## Pressure and the minimum direct gap of ScBO3 (R-3c)

The task is to find the pressure that brings the minimum direct gap of ScBO3 (R-3c) to 4.28 eV. A deviation of up to 0.01 eV is accepted. We use PBE in VASP 6.6.1. The available settings are 0, 1.5, 3 and 6 GPa. No others can be used.

The first run, at 0 GPa, gives 4.13 eV. The search started from an extreme setting. That run gave a value that was too low. All remaining settings therefore lie on one side. The next choice was 1.5 GPa, which gave 4.18 eV. The last step went the right way but not far enough. So the next run is at 3 GPa, further on. It gives 4.21 eV. Drawing a straight line through the last two results gives about 6.5 GPa. The run at 6 GPa, the nearest setting, yields 4.28 eV. This matches the target within the tolerance, so the search ends after four runs.